The task was to determine at which pressure CaCO3 (R-3c) has a band gap of 5.787 eV to within 0.005 eV. I answered it with r2SCAN runs in GPAW. The available settings are limited to 0, 2.5, 5 and 7.5 GPa, and I have no runs at any other value.

I began with a run at 2.5 GPa, which gave 5.828 eV. With the value too high and only one run done, I chose 0 GPa as a probe. It gave 5.785 eV.

The result lies within the tolerance of the target, so no further runs are needed. The exact target of 5.787 eV corresponds to roughly 0.12 GPa, interpolated between the runs.